**Searching crystals of space group Fm-3m for a target shortest interatomic distance**

The aim is to find, among 9 crystals of space group Fm-3m, one with a shortest interatomic distance of 2.880 Å, within 0.020 Å. Candidates are calculated one by one with PBE in the unnamed plane-wave code. The table lists the known mean atomic mass of each candidate.

\begin{tabular}{lr}
\hline
candidate & mean atomic mass (u) \\
\hline
Cs2AgBiBr6 & 106.21 \\
WGe2 & 109.70 \\
Al2Pt & 83.01 \\
WSe2 & 113.93 \\
MoTe2 & 117.05 \\
Mg2Si & 25.56 \\
Cs2AgBiF6 & 69.67 \\
Al2Au & 83.64 \\
Mg2OsH6 & 27.21 \\
\hline
\end{tabular}

Earlier results for crystals of space group Fm-3m show that a higher mean atomic mass mostly goes with a larger shortest interatomic distance. This guides the choice. The search starts with Al2Pt, which gives 2.575 Å. The value falls short of the target, which points to a higher mean atomic mass. WSe2, with 113.93 u, gives 2.713 Å. This is too low, so the next candidate has a higher mean atomic mass: MoTe2, at 117.05 u. It gives 2.885 Å. With this result, the crystal sought is found after three runs.